Screening of crystals that contain titanium for a target formation energy

The task is to identify which of 14 crystals that contain titanium has a formation energy of −1.75 eV/atom within 0.08 eV/atom. Candidates are calculated one after another with PBE, using VASP.

For each candidate, the mean nearest-neighbour distance has been obtained in earlier calculations. These values are collected in the table below.

\begin{tabular}{lr}
\hline
candidate & mean nearest-neighbour distance (Å) \\
\hline
Ti2NiSi6 (Immm) & 2.479 \\
HfTiNb2N4 (P2/m) & 2.181 \\
TiAlN2 (R3m) & 1.935 \\
HfTi2N3 (I4/mmm) & 2.107 \\
Ti5C2N3 (R-3m) & 2.133 \\
TiCd2GeO6 (R3) & 1.977 \\
CsTi2InO6 (P4/mmm) & 2.109 \\
CaTi2PbO6 (I4mm) & 1.979 \\
TiTe (rock salt) & 2.853 \\
NaTi2BiO6 (P4mm) & 1.959 \\
TiNbW3N5 (P3m1) & 2.180 \\
TiMoSi4 (Cmme) & 2.629 \\
Hf2TiNbN4 (I-4m2) & 2.205 \\
Hf3TiN4 (Pm-3m) & 2.240 \\
\hline
\end{tabular}

In earlier results for crystals that contain titanium, the mean nearest-neighbour distance and the formation energy mostly increase together. This relation, limited to crystals that contain titanium, served as a guide in the search.

1. For TiTe, the first candidate, the formation energy is calculated to be −0.34 eV/atom.
2. Since the value is too high, the search moves to a smaller mean nearest-neighbour distance. For Ti2NiSi6, with 2.479 Å, −0.28 eV/atom is obtained.
3. Against the expected tendency, Ti2NiSi6 gives a value further from the target, so the mean nearest-neighbour distance cannot be the sole criterion. Further calculations are performed. As the value exceeds the target, a candidate with a smaller mean nearest-neighbour distance is chosen, namely TiCd2GeO6 (1.977 Å), which yields −1.84 eV/atom.
4. A linear estimate from the two most recent results points to a mean nearest-neighbour distance of about 2.006 Å. The nearest remaining candidate is CaTi2PbO6, with 1.979 Å, for which −2.73 eV/atom is obtained.
5. The rule of thumb is not followed by CaTi2PbO6, whose result moved away from the target. Factors other than the mean nearest-neighbour distance therefore play a role, and the search is continued. As the value falls short of the target, a candidate with a larger mean nearest-neighbour distance is chosen, namely Hf3TiN4 (2.240 Å), which yields −1.74 eV/atom.

This is within the tolerance of the target, −1.75 eV/atom, and this crystal is therefore identified as the one sought. The search ended after five runs.